# Locating a given minimum direct gap among crystals that contain boron

The question addressed was which of 13 crystals that contain boron would have a minimum direct gap of 0.72 eV with a tolerance of 0.10 eV. Calculations with PBEsol in VASP 6.6.1 were performed on one candidate at a time.

Earlier calculations had already provided the mean nearest-neighbour distance for each candidate, as shown below.

| candidate | structure | mean nearest-neighbour distance (Å) |
|---|---|---|
| ScAl2BN4 | P3m1 | 1.7900 |
| Li4BN2Cl | P4/mmm | 1.8725 |
| B3AsP2 | Cmc2_1 | 1.9672 |
| AlCu2BS4 | I-4 | 2.0607 |
| B3SbAs2 | P3m1 | 2.0910 |
| Sc5BN6 | R32 | 1.8596 |
| Al3B3P2N4 | Cm | 1.6817 |
| GaB5P6 | P31m | 1.9940 |
| AlIn2B2P5 | Cm | 2.1239 |
| ScGa2B3N6 | Cm | 1.6654 |
| Sc2GaInB2N6 | C2 | 1.7007 |
| Ga7BN8 | Pm | 1.8251 |
| AlBAs2 | P3m1 | 2.1832 |

Earlier work on crystals that contain boron had shown a general tendency for a larger mean nearest-neighbour distance to accompany a smaller minimum direct gap, and the search followed this tendency. The search began with ScGa2B3N6, which gave a minimum direct gap of 2.72 eV. As the value exceeded the target, the next candidate was B3SbAs2, whose mean nearest-neighbour distance was larger at 2.0910 Å. The result was 1.50 eV. Being too high, the result led to the choice of AlBAs2, a crystal with a larger mean nearest-neighbour distance of 2.1832 Å, which yielded 0.17 eV. A linear estimate based on the last two results gave a mean nearest-neighbour distance of about 2.1451 Å. The candidate AlIn2B2P5, with 2.1239 Å, was closest and resulted in 0.21 eV. The search ended without a match. The results so far, together with the rule that guided the search, placed the mean nearest-neighbour distance of the wanted crystal between 2.0910 Å and 2.1239 Å, but none of the untried candidates had a mean nearest-neighbour distance in that range. The closest result was that of AlIn2B2P5, at 0.21 eV.